# Finding the strain along [100] under uniaxial stress that gives ZrHf2TiSi4 (Pm) a chosen density

Which strain along [100] under uniaxial stress gives ZrHf2TiSi4 (Pm) a density of 7.90 g/cm³, within 0.01 g/cm³? Runs with PBEsol in VASP settle it. The available settings are -4.5, -3, -1.5 and 0 %, and no others can be run.

Starting at −1.5 % gives 7.79 g/cm³. −3 % comes next, because stretching a crystal usually lowers its density and the value so far is too low. It gives 7.85 g/cm³. A linear estimate from the last two runs puts the target near −4.3 %. The closest setting, −4.5 %, gives 7.90 g/cm³. The result lies within the tolerance, so no further run is needed.